For Mg5ZnO6 (C2/m), the mean nearest-neighbour distance depends on the share of Mg replaced by Cd. Using PBE in VASP 6.6.1, we search for the share of Mg replaced by Cd that gives 2.14 Å, within 0.01 Å. Consider only 0, 40, 60, 80 and 100 %, since runs at any other setting are not possible here.

The first run, at 80 %, gives 2.24 Å. Since the value is too high and one run does not fix the direction, a second point is taken at 100 %. It gives 2.30 Å. A straight line through the last two runs reaches the target at about 47 %. The nearest available setting is 40 %, which gives 2.14 Å. The value is accepted. In total, three runs were made.